## Searching crystals that contain magnesium for a chosen volume per atom

The goal here is to find, among 13 crystals that contain magnesium, a crystal with a volume per atom of 10.1 Å³, within 0.9 Å³. Each candidate is calculated separately with WC in SIESTA.

Before the search begins, the mean atomic mass is known for every candidate. The table lists these values.

```json
[
  {"candidate": "MgZnCdTe3", "structure": "P3m1", "mean atomic mass (u)": 97},
  {"candidate": "Mg2ZnPd", "structure": "Heusler", "mean atomic mass (u)": 55},
  {"candidate": "Na4MgCd", "structure": "I422", "mean atomic mass (u)": 38},
  {"candidate": "MgZnS2", "structure": "P3m1", "mean atomic mass (u)": 38},
  {"candidate": "CaMg2Sb2", "structure": "P-3m1", "mean atomic mass (u)": 66},
  {"candidate": "MgH2", "structure": "fluorite", "mean atomic mass (u)": 9},
  {"candidate": "MgZn5O6", "structure": "P-3m1", "mean atomic mass (u)": 37},
  {"candidate": "MgHg2Se2S", "structure": "P3m1", "mean atomic mass (u)": 103},
  {"candidate": "MgPbS2", "structure": "R3m", "mean atomic mass (u)": 74},
  {"candidate": "MgSiAs2", "structure": "I-42d", "mean atomic mass (u)": 51},
  {"candidate": "Mg2Mn2Te3Se", "structure": "P3m1", "mean atomic mass (u)": 78},
  {"candidate": "MgZnSn2O4", "structure": "Cmmm", "mean atomic mass (u)": 49},
  {"candidate": "MgSiO3", "structure": "Cmcm", "mean atomic mass (u)": 20}
]
```

Earlier results for crystals that contain magnesium show that those with a higher mean atomic mass mostly have a larger volume per atom. We use this to guide the choice of the next candidate. We begin with Na4MgCd. Its volume per atom comes out as 30.7 Å³. Too high. The next choice is MgH2, with a lower mean atomic mass of 9 u, and it yields 8.8 Å³. From a linear estimate, a mean atomic mass of about 11 u should hit the target. Of the remaining crystals, MgSiO3 is closest at 20 u, and its result is 8.3 Å³. Against the rule of thumb, MgSiO3 took us further from the target. The mean atomic mass is clearly not the only factor, so the search continues. Since the result is below the target, we look for a higher mean atomic mass. MgZn5O6, at 37 u, gives 9.6 Å³. With a result this close to 10.1 Å³, this crystal is the answer, found after four runs.